**Search among crystals that contain niobium for a prescribed minimum direct gap**

Target: a minimum direct gap of 1.8 eV within 0.1 eV, among 10 crystals that contain niobium. Each candidate was calculated individually with mBJ using VASP. The structures used in these calculations had previously been relaxed with PBEsol. The candidates and their known values of mean atomic mass are given in the table below.

```
candidate	mean atomic mass (u)
K2TaNbO6 (Pm)	45
Li2NbPO6 (R3)	23
NaNbS3 (R3c)	42
Li2NbSbO6 (R3)	32
TaNbAg2O6 (R3)	59
Na2NbBiO6 (R-3)	44
NbAlO4 (P-42_1m)	31
NbTlO4 (Cmmm)	60
Li2NbAsO6 (R3)	28
NbAsO4 (Cmmm)	39
```

Within crystals that contain niobium, earlier results link a higher mean atomic mass to a smaller minimum direct gap in most cases. The candidates were chosen on this basis.

First, Li2NbPO6 was calculated. The result is 4.5 eV.

Too high. Moving to a higher mean atomic mass, the next candidate is K2TaNbO6 (45 u), which yields 3.1 eV.

To lower the result, a candidate with a higher mean atomic mass was selected: TaNbAg2O6, with 59 u. It gives 1.9 eV.

This crystal meets the criterion, and the search stops here.